**Finding a target elastic constant C11 within crystals that contain titanium**

Which of 12 crystals that contain titanium has an elastic constant C11 of 304 GPa, within 3 GPa? The elastic constant C11 is calculated for one candidate at a time with PBEsol in the unnamed plane-wave code.

Earlier calculations provide the formation energy for every candidate. These values are collected below.

```
candidate	formation energy (eV/atom)
TiCuAgW (P4mm)	0.1173
TiZnN2 (P3m1)	-0.9249
Ti2Al2Cu2PtRh (P-4m2)	-0.6758
TiCrSiC3 (P3m1)	0.1326
SrTiO3 (I4/mcm)	-3.2589
Sr2Ti2O5 (P4/mmm)	-3.0131
ZrTiCo2P2 (P-4m2)	-1.0585
Ti2NbPt (Heusler)	-0.5657
ScTi5 (P-62m)	0.0263
ZrTiSi (P-62m)	-0.8579
Zr2TiTaN4 (P4/mmm)	-1.6783
TiAlCo2 (P4/mmm)	-0.5673
```

Earlier results for crystals that contain titanium show that those with a higher formation energy mostly have a lower elastic constant C11. This tendency guides the choice among the candidates.

1. We start with Ti2Al2Cu2PtRh, which gives 276 GPa.
2. The result lies below the target. Moving to a lower formation energy, we calculate TiZnN2 (formation energy −0.9249 eV/atom) and find 305 GPa.

No further crystals need to be examined, since this one meets the target within the tolerance.